Which of 15 crystals that contain yttrium has an effective hole mass of 0.302 mₑ, within 0.060 mₑ? We calculate the effective hole mass for one candidate at a time with PBE in Quantum ESPRESSO. The table lists the minimum direct gap of each candidate from earlier calculations.

```
candidate  structure  minimum direct gap (eV)
YSc2InN4      P4/mmm                    0.342
La2YAlO6         R-3                    4.250
LaYCr2O6          R3                    1.582
LuYAl2O6      P4/mmm                    3.240
YSc2GaN4      P4/mmm                    0.299
Y2Te2Se        P-6m2                    1.398
LuYAl2O6       P-3m1                    3.962
LuYTa2O8          P2                    4.541
YSc2In2N5       Immm                    1.025
LaLuY2O6        P3m1                    4.175
YInN2       I4_1/amd                    1.278
YAlGaN3         P2_1                    2.591
Y2MgTe4        P-6m2                    1.074
YScN2           P3m1                    2.093
YGaO3           R-3c                    3.769
```

Among crystals that contain yttrium, a larger minimum direct gap mostly goes with a larger effective hole mass. Earlier results show this, and the search uses it.

Candidate 1 is LaYCr2O6, with a result of 5.133 mₑ. The result is above the target. Next is YSc2GaN4, whose minimum direct gap is smaller, at 0.299 eV. It gives 0.335 mₑ. The search is complete. This is the crystal it was looking for.